Which of the crystals that contain cadmium has the wanted Debye temperature?

Out of 15 crystals that contain cadmium, which one has a Debye temperature of 317.02 K (within 10.00 K)? To find out, we calculated the Debye temperature for the candidates one after the other, using PBEsol in Quantum ESPRESSO 7.5.

We start from the volumes per atom of the candidates, which were calculated before:

```
candidate,structure,volume per atom (Å³)
Sc4ZnCdO8,F-43m,12.302
Zn3CdSeS3,R3m,21.270
K2CdH4,I4/mmm,15.863
CdPtF6,R-3,13.857
ZrCdO3,cubic perovskite,13.685
MgCdTe2,Cm,33.868
ZnCdSe2,R3m,25.191
HgCdTe2,P-4m2,34.557
Cd4Te2SeS,R3m,30.292
TiCd2SnO6,R3,12.364
Cd2TeS,P-4m2,29.314
MgZnCd2Se4,Amm2,26.104
SrCd3O4,Pm-3m,13.904
NbCd3,Cu3Au type,18.863
ZrCdO3,R-3,13.157
```

Among crystals that contain cadmium, earlier results show that a lower Debye temperature is mostly found where the volume per atom is larger. This guided our choice. For Cd2TeS, our first candidate, we get a Debye temperature of 179.76 K. The result is too low. NbCd3, with a volume per atom of 18.863 Å³, is a candidate with a smaller volume per atom, and it gives 304.55 K. Drawing a straight line through the two latest results, we expect the target near a volume per atom of 17.819 Å³. The closest remaining candidate is K2CdH4 at 15.863 Å³, which gives 311.68 K. This meets the target: K2CdH4 gives 311.68 K, which is close enough to 317.02 K. We needed three runs in total.